Aim: find the biaxial strain in the (100) plane at which the strain normal to the plane of Sr2HfTiO6 (Amm2) reaches 1.43 %, within 0.20 %. Calculations with r2SCAN in the unnamed plane-wave code answer this. Runs are possible only at -3, -1.5, +1.5 and +3 %.

The first run, at -1.5 %, gives 0.87 %.

The value is too low. We know that a crystal that is stretched in a plane usually gets thinner across it. So we move to -3 %. The result is 1.74 %. Between -3 % and -1.5 % there is no further setting. The target 1.43 % lies between their results. Neither is within the tolerance. We report -3 % as the closest, with 1.74 %. A straight line through the two results gives about -2.5 %.